Searching among crystals that contain phosphorus for a chosen band gap

Which of 11 crystals that contain phosphorus has a band gap of 1.42 eV, within 0.06 eV? Calculations with rSCAN in VASP are run for one candidate at a time. The atomic positions and cell shapes had been optimised with r2SCAN in advance.

The following table gives the known mean atomic mass of each candidate.

| candidate | structure | mean atomic mass (u) |
|---|---|---|
| In3AsP2 | Pmm2 | 80 |
| HgRuP2 | R3m | 91 |
| Zn2Ge2SbP3 | C2 | 61 |
| RhP2 | P2_1/c | 55 |
| Ta3Nb2VAs3P3 | C2 | 91 |
| Mg3P2 | Pn-3m | 27 |
| In8As5P3 | Pm | 87 |
| AlInAsP | R3m | 62 |
| Ga5As3P2 | Imm2 | 64 |
| GaIn3Sb3P | Amm2 | 101 |
| TaNb4P5 | Amm2 | 71 |

Among crystals that contain phosphorus, a higher mean atomic mass mostly goes with a smaller value of the band gap, according to earlier results. The search uses this relation.

For the first candidate, Zn2Ge2SbP3, the band gap is 0.99 eV. Too low a value calls for a lower mean atomic mass. The candidate RhP2, with 55 u, is calculated next and gives 0.46 eV. The result for RhP2 moved away from the target, against the rule of thumb. The mean atomic mass is therefore not all that counts. The search goes on. Since the result is too low, a candidate with a lower mean atomic mass is chosen. Mg3P2 has a mean atomic mass of 27 u and gives 1.39 eV. This crystal meets the target of 1.42 eV within the tolerance. Three runs were needed in total.